## Matching a target Young's modulus within crystals with the spinel structure

This search covers 10 crystals with the spinel structure. It looks for a Young's modulus of 253.95 GPa, within 6.00 GPa. Each run is a MACE-MPA-0 calculation in MACE 0.3.16 for a single candidate. Earlier calculations give the volume per atom for every candidate. The table lists them.

| candidate | volume per atom (Å³) |
|---|---|
| La2CdS4 | 29.3 |
| ZnIn2O4 | 13.2 |
| CaNi2Se4 | 22.6 |
| Ti2CoO4 | 11.1 |
| MgAl2O4 | 9.7 |
| Al2CuO4 | 9.7 |
| Lu2CdS4 | 24.7 |
| Zr2AuSe4 | 25.5 |
| Lu2ZnS4 | 22.7 |
| Ni2CuTe4 | 22.9 |

For crystals with the spinel structure, earlier results link the volume per atom to the Young's modulus. A larger volume per atom mostly means a lower Young's modulus. Candidates are chosen accordingly.

Lu2CdS4 is calculated first. It gives 58.86 GPa. Since the value is too low, MgAl2O4 follows. Its volume per atom of 9.7 Å³ is smaller. The calculation gives 252.58 GPa. The condition is fulfilled by this crystal. No further candidates are examined.